Goal: find, among 12 crystals of space group R-3, one with a formation energy of −2.4896 eV/atom (±0.0600 eV/atom). Each candidate is calculated in turn with PBE in VASP. Here are the candidates with their volume per atom, taken from earlier calculations:

```
candidate,volume per atom (Å³)
La2HgSnO6,15.516
NaBiO3,15.128
Ga7CCl12,22.544
Li2TaVO6,10.124
GaIn3O6,12.972
KBiO3,17.963
TaCd2BiO6,14.206
ZnCdC2S6,19.207
MnCrC2O6,10.203
LiBiO3,13.050
LiMnPO4,12.166
Li2IrReO6,10.190
```

For crystals of space group R-3, previous calculations show volume per atom and formation energy mostly rising together: a larger volume per atom, a higher formation energy. The choice follows from that.

TaCd2BiO6 goes first and gives a formation energy of −1.7148 eV/atom. Since the value is too high, the next candidate is Li2TaVO6, whose volume per atom is smaller (10.124 Å³). Result: −2.4567 eV/atom. This crystal fits, so the search stops.